Selection by ionisation energy within a set of films with (11-20) faces

We look for a crystal among 12 films with (11-20) faces whose ionisation energy is 4.608 eV, to within 0.090 eV. Each candidate is calculated in turn, using r2SCAN in the unnamed plane-wave code. The candidates and their band gaps, known from earlier calculations, are shown in the table below.

```json
[
  {"candidate": "Mg2Hg2SeS3(11-20)", "crystal structure": "R3m", "film": "8.4 Å", "band gap (eV)": 2.0},
  {"candidate": "PbTe(11-20)", "crystal structure": "NiAs type", "film": "13.5 Å", "band gap (eV)": 0.8},
  {"candidate": "MgZnO2(11-20)", "crystal structure": "R3m", "film": "4.8 Å", "band gap (eV)": 2.5},
  {"candidate": "BaSr2MgO4(11-20)", "crystal structure": "–", "film": "8 Å, Mg at the surface", "band gap (eV)": 2.1},
  {"candidate": "GaHgSbTe(11-20)", "crystal structure": "R3m", "film": "8.9 Å", "band gap (eV)": 1.0},
  {"candidate": "Al2GaIn2As5(11-20)", "crystal structure": "R3m", "film": "4.1 Å", "band gap (eV)": 2.0},
  {"candidate": "SrTa2O6(11-20)", "crystal structure": "P-31m", "film": "10.6 Å", "band gap (eV)": 4.7},
  {"candidate": "NaCoO2(11-20)", "crystal structure": "R-3m", "film": "7.2 Å", "band gap (eV)": 0.4},
  {"candidate": "AlInP2(11-20)", "crystal structure": "R3m", "film": "6.0 Å", "band gap (eV)": 0.9},
  {"candidate": "MgCd2O3(11-20)", "crystal structure": "P3m1", "film": "3.5 Å", "band gap (eV)": 2.1},
  {"candidate": "InCuO2(11-20)", "crystal structure": "R-3m", "film": "6.7 Å", "band gap (eV)": 0.5},
  {"candidate": "HgZnTe2(11-20)", "crystal structure": "R3m", "film": "8.9 Å", "band gap (eV)": 1.4}
]
```

Earlier results indicate a rule for films with (11-20) faces. Those with a larger band gap mostly show a higher ionisation energy. The search relies on this rule.

First, AlInP2(11-20) is calculated. The result is 5.682 eV. This is too high. A crystal with a smaller band gap is next: InCuO2(11-20), with 0.5 eV. It gives 4.644 eV. This crystal meets the requirement. The search ends after two runs.